Which of 9 crystals that contain aluminium has a formation energy of −1.55 eV/atom, within 0.05 eV/atom? The formation energy is calculated with r2SCAN+rVV10 in VASP, one candidate at a time. Previous calculations provide the mean nearest-neighbour distance for all candidates:

```
candidate   structure  mean nearest-neighbour distance (Å)
Al3GaIr4        Im-3m                                 2.60
Al5GaN6          P31m                                 1.89
AlW3             P2/m                                 2.67
Al3SbAs2         P3m1                                 2.49
Al2TeSe          P3m1                                 2.55
YAl3N4           Pmmm                                 2.07
Nb2Al3Ir     P6_3/mmc                                 2.62
AlCuAu2         I-4m2                                 2.69
Al2Ga2Sb3P       Cmm2                                 2.51
```

Earlier results for crystals that contain aluminium show that those with a larger mean nearest-neighbour distance mostly have a higher formation energy. This guides the choice of the next candidate.

For a start, Al3SbAs2 is taken. Its formation energy is −0.44 eV/atom.

The value lies above the target, so the next candidate needs a smaller mean nearest-neighbour distance. Al5GaN6, with 1.89 Å, gives −1.57 eV/atom.

This is the crystal the search was aiming for.